### Selection from crystals that contain selenium by volume per atom

Calculations with PET-MAD-S 1.6+D3(BJ) in UPET were used to find, among 12 crystals that contain selenium, one whose volume per atom is 25.3 Å³, within 0.2 Å³. One candidate was calculated at a time.

The following table lists the mean atomic mass of each candidate, as already known:

| candidate | structure | mean atomic mass (u) |
|---|---|---|
| Ga4Se3S | P-6m2 | 68.5 |
| Al2Cu2TeSeS2 | P1 | 56.5 |
| AlGa2In9Te3Se9 | P31m | 95.6 |
| Ga8Se5S3 | P3m1 | 65.6 |
| As4TeSeS4 | Imm2 | 63.4 |
| PtSn2Se6 | P-3m1 | 100.7 |
| ZrHf3Se8 | C2/m | 104.9 |
| GaSe | P6_3mc | 74.3 |
| Bi2Se3 | Pnma | 131.0 |
| Sn3Se2S4 | C2/m | 71.4 |
| Cd5Se2S3 | Cm | 81.6 |
| Cd7Se2S5 | R3m | 78.9 |

In the search, use was made of earlier results for crystals that contain selenium, which show that a larger volume per atom is mostly found together with a higher mean atomic mass. A value of 28.4 Å³ was obtained for Bi2Se3, the first candidate. The result exceeded the target, and ZrHf3Se8, whose mean atomic mass was 104.9 u, was chosen for its lower mean atomic mass. It gave 25.2 Å³. The target of 25.3 Å³ is met within the tolerance, so this crystal is the one that was sought.